Using PBEsol in VASP 6.6.1, we will calculate the melting point of 8 crystals of two elements one by one until we find one at 1952.5 K, allowing a deviation of 60.0 K. Melting points come from a machine-learned potential, with a correction to PBEsol.

Before we start, let's look at the shear modulus of each candidate, as found in earlier calculations.

```
candidate	structure	shear modulus (GPa)
SrZn5	P6/mmm	36.7
BaAl4	I4/mmm	34.4
BaSe	rock salt	22.8
HfRh3	Cu3Au type	126.4
BaS	rock salt	26.0
Rb2Se	antifluorite	7.0
TaRh3	Cu3Au type	171.7
CaPd	CsCl type	20.9
```

Here a trend helps: among crystals of two elements, a higher shear modulus mostly goes with a higher melting point, according to earlier results. This guides which candidate to try next. As a first try, BaSe gives 2073.2 K. Because the result is too high, we choose Rb2Se, whose shear modulus of 7.0 GPa is lower. Its result is 924.1 K. Using a straight line through the two latest results, the estimate is a shear modulus of about 21.1 GPa. Of the candidates left, CaPd (20.9 GPa) is closest, and its result is 1012.3 K. After three runs, it is time to take stock. The rule behind the search, together with the results we have, places the wanted shear modulus between 20.9 GPa and 22.8 GPa. No candidate that is still untried lies in that range. Of everything computed, BaSe came nearest, at 2073.2 K.